# Finding the biaxial strain in the (0001) plane that gives Zn2SeS (P3m1) the wanted mean nearest-neighbour distance

For Zn2SeS (P3m1), I'm looking for the biaxial strain in the (0001) plane that gives a mean nearest-neighbour distance of 2.3725 Å ± 0.0010 Å, using PBEsol in VASP 6.6.1. The settings we could run are 0, +1, +2 and +3 %. Nothing in between was computed.

Starting point 0 %, result 2.3568 Å. Stretching a crystal usually moves its atoms apart. Given that the value is too low, +2 % is the sensible next setting, and it gives 2.3725 Å. That meets the target of 2.3725 Å within the tolerance. The search is finished.